Which of 15 crystals of space group Cm has a longitudinal speed of sound of 3.7 km/s, within 0.1 km/s? To answer this, PET-OMat-S calculations are run in UPET on one candidate after another.

The following table collects the volume per atom of every candidate, taken from earlier calculations.

| candidate | volume per atom (Å³) |
|---|---|
| Hf5P2CN2 | 14.5 |
| In2B3Sb3As2 | 21.2 |
| Hf5PCN3 | 13.1 |
| CoIr2Ru | 13.5 |
| W3Si4Ge2 | 14.2 |
| Ir3Te5Se | 23.9 |
| Si4SnC | 19.8 |
| BiSb3Te3Se3 | 33.4 |
| Fe3CoPd3 | 13.4 |
| Hf2TaNbWC5 | 11.6 |
| Ta3Te5Se | 25.6 |
| CuAu2Sn3 | 22.4 |
| YSc4AlN6 | 11.6 |
| VMoH | 10.6 |
| Ta5Nb5Ge6 | 16.9 |

Earlier results suggest a useful rule for crystals of space group Cm: where the volume per atom is larger, the longitudinal speed of sound is mostly lower. The search followed this rule in choosing candidates.

The first candidate is Si4SnC, and its longitudinal speed of sound comes out as 6.1 km/s. The value exceeds the target, and the search therefore moves to a larger volume per atom. For Ta3Te5Se, with a volume per atom of 25.6 Å³, the result is 3.4 km/s. A straight line through the last two results puts the target at a volume per atom of about 25.0 Å³. Of the remaining candidates, Ir3Te5Se comes nearest, with 23.9 Å³, and it gives 3.8 km/s. This crystal is therefore the one that was sought, found after three runs.